# Which share of K replaced by Cs gives KCl (rock salt) the wanted Debye temperature

I looked for the share of K replaced by Cs that brings the Debye temperature of KCl (rock salt) to 141.10 K, within 3.00 K, using PBEsol in Quantum ESPRESSO and trying one setting after another. Bear in mind that the calculations can be set up at 0, 25, 75 and 100 % and at no other settings.

The first setting was 75 %, with a result of 148.65 K.

Since the result was too high and one point alone gives no direction, I added a run at 100 %, which came out at 134.74 K. The search ended without a match. The target of 141.10 K lies between the results for the neighbouring settings 75 % and 100 %, but neither comes within the tolerance. 100 % is the closer one, giving 134.74 K. Interpolating linearly between the two, the target would be reached at about 89 %.